To find which of 15 crystals that contain lithium has a band gap of 1.102 eV within 0.100 eV, we run PBEsol calculations in Elk, one candidate at a time. Before these calculations, all structures were relaxed with LDA. We already know the mean atomic mass of each candidate, collected in the table below.

| candidate | mean atomic mass (u) |
|---|---|
| CsLiO (P6_3/mmc) | 51.95 |
| Li2AuAs (Heusler) | 71.44 |
| Li2Y (cubic Laves) | 34.26 |
| LiZnP (half-Heusler) | 34.43 |
| Li2Au (I4/mcm) | 70.28 |
| NaLi2Bi (Heusler) | 61.46 |
| Li2CuBi (Heusler) | 71.60 |
| Li2CuAs (Heusler) | 38.09 |
| Li2AgBi (Heusler) | 82.68 |
| LiZnN (half-Heusler) | 28.78 |
| LiZnN (P-43m) | 28.78 |
| NaLiO (P6_3/mmc) | 15.31 |
| NaLi2As (Heusler) | 27.95 |
| Li2AuBi (Heusler) | 104.96 |
| KLi2BN2 (I4/mmm) | 15.30 |

The choice is guided by earlier results for crystals that contain lithium: those whose mean atomic mass is higher mostly have a band gap that is smaller. The search opens with LiZnN (P-43m), and its band gap is 0.984 eV. With the result below the target, we try NaLi2As, whose mean atomic mass of 27.95 u is lower. Its result is 1.110 eV. That settles it: this is the crystal the search set out to find.